Here is a search problem. Which of these 10 crystals of space group P2/m has a formation energy of -0.52 eV/atom to within 0.07 eV/atom? We answer it with MACE 0.3.16 at the MACE-MPA-0+D3(BJ) level, one candidate after another.

We start from the volume per atom of the candidates, which earlier calculations provide:

<table>
<tr><th>candidate</th><th>volume per atom (Å³)</th></tr>
<tr><td>GeSn3Se8</td><td>24.705</td></tr>
<tr><td>Sb4Te3S3</td><td>27.716</td></tr>
<tr><td>BaSrP4O12</td><td>11.310</td></tr>
<tr><td>MgZnI4</td><td>32.498</td></tr>
<tr><td>BaSrBi4O12</td><td>17.175</td></tr>
<tr><td>Y2ScInN4</td><td>13.107</td></tr>
<tr><td>BaSrSb4O12</td><td>15.342</td></tr>
<tr><td>CuSbI4</td><td>34.218</td></tr>
<tr><td>BaSrAs4O12</td><td>13.273</td></tr>
<tr><td>PtSnS4</td><td>20.462</td></tr>
</table>

Earlier results for crystals of space group P2/m show that those with a larger volume per atom mostly have a higher formation energy. We use this to guide the choice. As a first try we take MgZnI4. The calculated formation energy is -1.10 eV/atom. Since the result is too low, CuSbI4 comes next. Its volume per atom of 34.218 Å³ is larger. The calculation gives -0.49 eV/atom. This crystal meets the target, and we have found it after two runs.